## Finding a crystal with a target change in volume per atom among point defects in crystals that contain selenium

The question is which of 8 point defects in crystals that contain selenium has a change in volume per atom of 0.241 %, within 0.050 %. The change in volume per atom was calculated for one candidate at a time, with PBE+D3(BJ) in GPAW 26.7.0.

For each candidate, the distance to the site's neighbours from earlier calculations is as follows.

| candidate | crystal structure | defect | mean distance to neighbours (Å) |
|---|---|---|---|
| Mo2TeSeS2 | P3m1 | Nb-doped, −3% biaxial strain in the (0001) plane, cell of 24 atoms | 2.40 |
| WMo3SeS7 | P3m1 | 11.1% Re | 2.38 |
| ZrHfSnSe6 | P3m1 | Bi-doped, cell of 36 atoms | 3.03 |
| TiMoSeS3 | P3m1 | Sb-doped, cell of 24 atoms | 2.92 |
| Al4TeSe2S | P3m1 | I-doped, cell of 32 atoms | 2.85 |
| GaIn3Se4 | Pm | 16.7% Sn | 2.73 |
| Ga4Te2SeS | P3m1 | 6.25% Sn | 2.76 |
| Hf2TeSe2S | P3m1 | 11.1% Cl | 2.71 |

As a guide, earlier results for point defects in crystals that contain selenium suggest that a larger distance to the site's neighbours usually goes with a larger change in volume per atom, and candidates are chosen on that basis.

The first candidate is GaIn3Se4 with 16.7% Sn, with a calculated change in volume per atom of 0.832 %. That is too high, so the next candidate should have a smaller distance to the site's neighbours: Hf2TeSe2S with 11.1% Cl, at 2.71 Å. It gave 0.214 %. The result agrees with 0.241 %, which identifies this crystal as the one sought.